The search covers 13 crystals of space group Pmm2 that contain sulfur, of which one with a band gap of 0.407 eV, to within 0.050 eV, is required. Each candidate is calculated individually with PBE in VASP. The formation energy of each candidate is known from earlier calculations and is listed below.

```
candidate,formation energy (eV/atom)
Cd8Te3Se3S2,-0.3844
CaS3,-0.8180
Mg2CdHgTe3S,-0.6327
ZnCd2TeSeS,-0.5602
Zn3CdTe3S,-0.4873
Mg3HgSe2S2,-1.0292
CdPb3Te3S,-0.3026
HfSnPb2S6,-0.6586
Hg2Sn2TeSeS2,-0.1928
NaSbTeS,-0.4255
CaCdSeS,-1.2030
Cd4TeS3,-0.5662
Sn2Pb2TeSeS2,-0.4090
```

For crystals of space group Pmm2 that contain sulfur, earlier results suggest that a higher formation energy usually accompanies a smaller band gap, and the candidates are chosen with this in mind.

The search begins with Sn2Pb2TeSeS2, whose band gap is calculated to be 0.000 eV. This result is too low, so a crystal with a lower formation energy is taken next: Mg2CdHgTe3S, with a formation energy of -0.6327 eV/atom. It gives 0.703 eV. A straight line through the last two results places the target at a formation energy of about -0.5385 eV/atom. Of the remaining candidates, ZnCd2TeSeS comes closest, with -0.5602 eV/atom, and gives 0.445 eV. Accordingly, this is the crystal that was looked for, and no further candidates need be examined.